## Searching crystals of space group I-4 for a target effective hole mass

The task is to find, among 10 crystals of space group I-4, one with an effective hole mass of 0.21 mₑ within 0.01 mₑ. Candidates are calculated one after another using LDA in CP2K.

Earlier calculations give the minimum direct gap of each candidate, as listed in the table below.

| candidate | minimum direct gap (eV) |
|---|---|
| Si9C | 1.1 |
| MgAg2GeSe4 | 0.3 |
| ZnGa2S4 | 2.3 |
| Si4GeC5 | 2.1 |
| AlGaAg2Se4 | 0.6 |
| Ga4Sb2AsP | 0.5 |
| GaNO4 | 5.0 |
| Si9Ge | 1.2 |
| Si4SnC5 | 2.1 |
| AlGaAg2Te4 | 0.7 |

Earlier results for crystals of space group I-4 show that those with a larger minimum direct gap mostly have a larger effective hole mass, and we use this to guide the choice. The search begins with Ga4Sb2AsP, for which the result is 0.08 mₑ. This is too low, so the next candidate should have a larger minimum direct gap: AlGaAg2Te4, with 0.7 eV. It gives 0.16 mₑ. The value lies below the target, and the next choice is therefore Si9Ge, with a larger minimum direct gap of 1.2 eV. Its result is 0.21 mₑ. As this falls within the tolerance, the search ends with this crystal, after three runs in total.